Using PET-MAD-S 1.6 in UPET 0.3.1, I searched for the biaxial strain in the (0001) plane at which AlN (wurtzite) has a strain normal to the plane of -0.25 %, within 0.05 %. Only the settings -1, -0.5, +0.5 and +1 % are open to calculation here.

The first run, at +1 %, gives -0.56 %. The current value is too low. From physics, a crystal that is stretched in a plane usually gets thinner across it. The next setting is therefore +0.5 %, and there the value is -0.27 %. With this result the search is finished, after two runs in total.